The goal is a volume per atom of 10.250 Å³ for Li2ZrN2 (P-3m1), within 0.020 Å³. We vary the biaxial strain in the (0001) plane and calculate each setting with r2SCAN in VASP 6.6.1. We can run the calculations only at -1.6, -0.8, 0, +0.8 and +1.6 %.

We begin with 0 %, which gives 10.120 Å³. The current value is too low. Physics tells us that stretching a crystal usually gives it more volume. On that basis we pick +1.6 % next and get 10.382 Å³. From the last two runs, a linear estimate gives about +0.79 %. The nearest setting we can use is +0.8 %, and it gives 10.240 Å³. This meets the target of 10.250 Å³ within the tolerance, which ends the search after three runs.

For reference, the next table shows each run from this page in the order in which it was made.

| strain (%) | volume per atom (Å³) |
|---|---|
| 0 | 10.120 |
| 1.6 | 10.382 |
| 0.8 | 10.240 |